Setting the biaxial strain in the (0001) plane to obtain a target mean nearest-neighbour distance for WS2 (P6_3/mmc)

Our question concerns WS2 (P6_3/mmc): what biaxial strain in the (0001) plane brings its mean nearest-neighbour distance to 2.433 Å, give or take 0.002 Å? To find out, we run GFN1-xTB calculations in tblite 0.8.0. The set of possible settings is fixed: runs can be made at -2.4, -1.2, 0, +1.2 and +2.4 %, but not at any other value.

At 0 %, where we start, the calculation gives 2.417 Å. Since the value is too low and stretching a crystal usually moves its atoms apart, there is no need to test settings on the other side. The next run, at +2.4 %, produces 2.434 Å.

The result is within the accepted tolerance, so we can stop. For an exact value of 2.433 Å, interpolation between the runs gives a setting of about +2.26 %.